A target density for MoC (P6_3/mmc) and the pressure that yields it

We vary the pressure for MoC (P6_3/mmc). The goal is a density of 8.70 g/cm³, within 0.01 g/cm³. The calculations use r2SCAN in the unnamed plane-wave code. Only a fixed set of settings is available. These are 0, 4, 8 and 12 GPa.

The first setting tried is 0 GPa. It yields 8.61 g/cm³. Our value is too low. It is known that pressure raises the density. This points to 8 GPa as the next setting. With 8 GPa, the value is 8.79 g/cm³. By a straight line through the last two points, the target lies at about 4.0 GPa. We run at 4 GPa, the nearest setting. This gives 8.70 g/cm³. This value is close enough to the target. No further runs are needed.